We're searching for the share of In replaced by V that gives In2O3 (R-3c) a lattice parameter a of 5.05 Å, plus or minus 0.04 Å, by running r2SCAN in VASP at several settings. We can only run the calculation at a fixed set of settings, namely 0, 25, 50, 75 and 100 %.

At 100 %, the first calculation comes out at 4.98 Å. So the opening run was at the edge of the range, and it gave too low a value. There is no room to go further out, which means every remaining candidate is on one side. We take 75 % next and get 5.16 Å. Here we run out of settings. The target, 5.05 Å, falls between the results for 75 % and 100 %, which sit next to each other in the list, yet both miss the tolerance. The nearest is 100 % with 4.98 Å, and a linear estimate between them puts the target at roughly 90 %.